Biaxial strain in the (001) plane required for a given in-plane stress of HfSnO4 (Cmmm)

Target: an in-plane stress of 3.192 GPa for HfSnO4 (Cmmm), within 0.300 GPa. Variable: biaxial strain in the (001) plane. Method: PBEsol in GPAW 26.7.0. Only the settings -1, -0.5, +0.5 and +1 % are accessible to the calculations.

A first calculation at -0.5 % gives -1.751 GPa.

The current value is too low. Since more stretching needs more tensile stress, the next run moves to +0.5 %, which gives 1.705 GPa.

A straight line through the last two runs reaches the target at about +0.93 %. The nearest available setting is +1 %, which gives 3.359 GPa.

The run at +1 % gives 3.359 GPa, which meets the target of 3.192 GPa. The search is complete after three runs.